Among 8 crystals of three elements, we looked for a maximum zone-centre phonon frequency without LO shift of 347.09 cm⁻¹ to within 20.00 cm⁻¹, calculating one candidate at a time with GFN1-xTB in tblite 0.8.0.

The volume per atom of each candidate was already known from earlier calculations and is listed below.

| candidate | structure | volume per atom (Å³) |
|---|---|---|
| HfSi5N8 | Pm | 12.03 |
| TiMoS4 | Cmmm | 18.97 |
| ZrSi5N8 | R-3m | 9.48 |
| Ga5As4N | R3m | 21.71 |
| Ga3In2P5 | C2 | 23.63 |
| Ag3IBr2 | P-3m1 | 26.42 |
| NbSi4C5 | I-4m2 | 11.82 |
| Ge12SnC3 | Pm | 20.10 |

We used a trend from earlier results for crystals of three elements: those with a larger volume per atom mostly have a lower maximum zone-centre phonon frequency without LO shift.

We started with NbSi4C5, which gave 755.04 cm⁻¹.

This was too high, so a crystal with a larger volume per atom came next: Ga5As4N, whose volume per atom is 21.71 Å³. It gave 433.22 cm⁻¹.

Following a straight line through the last two points, we aimed for a volume per atom of about 24.36 Å³. The nearest remaining crystal, Ga3In2P5 at 23.63 Å³, gave 353.82 cm⁻¹.

The result was within the tolerance, and the search ended with this crystal.